The question is which of 8 crystals that contain iodine has a minimum direct gap of 2.2 eV, within 0.1 eV. I calculate the minimum direct gap for one candidate at a time with PBEsol+D3 in SIESTA 5.4.2.

For each candidate the formation energy is available from earlier calculations and is listed here.

| candidate | formation energy (eV/atom) |
|---|---|
| MgB2I8 (P-3m1) | -0.55 |
| LiAsI4 (C2/m) | -1.01 |
| LiIO4 (I4_1/a) | -0.63 |
| Li6HS2I (C2) | -1.21 |
| Ca2AsI (R-3m) | -1.73 |
| Ca2MgHgI2N2 (Cmm2) | -0.94 |
| MgZnI4 (P2/m) | -1.21 |
| LiIO3 (P6_3) | -1.04 |

For crystals that contain iodine, earlier results show the formation energy and the minimum direct gap mostly moving in opposite directions: a higher formation energy, a smaller minimum direct gap. I choose the candidates with this in mind.

Run 1: MgB2I8, with a minimum direct gap of 0.8 eV. With the result below the target, I go to a lower formation energy and calculate LiIO3 (-1.04 eV/atom). It gives 2.5 eV. Drawing a straight line through the last two results gives a formation energy of about -0.95 eV/atom for the target. Of those left, Ca2MgHgI2N2 is closest, at -0.94 eV/atom. The result is 0.8 eV. The linear estimate points to a formation energy of about -1.02 eV/atom. I take LiAsI4, whose formation energy of -1.01 eV/atom is nearest among the remaining ones, and get 1.4 eV. Outcome: no crystal found. The window for the formation energy set by the results and the search rule runs from -1.04 eV/atom to -1.01 eV/atom, and I have no untried candidate inside it. Closest result: LiIO3, 2.5 eV.